The task is to find, among 13 crystals of 5 elements, one with an estimated Vickers hardness of 5.14 GPa within 0.20 GPa. Candidates are calculated one after another using PET-MAD-S 1.6 in UPET. Earlier calculations have already provided the volume per atom for all the candidates, which are listed here.

| candidate | structure | volume per atom (Å³) |
|---|---|---|
| AlGa5As3PN2 | Pm | 18.1 |
| Al3Ga2InP5N | Cm | 19.3 |
| Al2Ga4In2As5N3 | Pm | 18.8 |
| Ga2InB3As2P4 | P1 | 17.2 |
| Al3Ga2InAs3P3 | Cm | 22.4 |
| Al2GaInSb2As2 | Pmm2 | 27.3 |
| AlGaIn3As2P3 | Cm | 24.5 |
| Al3Ga2In5Sb6As4 | Pm | 29.4 |
| Al2GaIn3As3N3 | Cm | 18.9 |
| Al2In8Sb3AsP6 | Pm | 27.4 |
| Al3Ga2InP2N4 | Cm | 14.4 |
| GaIn4BAs3P3 | Cm | 23.2 |
| Al5InSbAs3P2 | P1 | 24.0 |

Previous work on crystals of 5 elements shows that a larger volume per atom mostly comes with a lower estimated Vickers hardness, which gives us a sensible order in which to try the candidates. First, Al2GaIn3As3N3 is calculated, giving an estimated Vickers hardness of 6.53 GPa. To bring the value down, we pick a crystal with a larger volume per atom: Al3Ga2InAs3P3, at 22.4 Å³. This gives 6.08 GPa. Since the value is too high, we try AlGaIn3As2P3, whose volume per atom is larger at 24.5 Å³. The result is 5.18 GPa. As this falls within the tolerance, the search ends with this crystal, after three runs in total.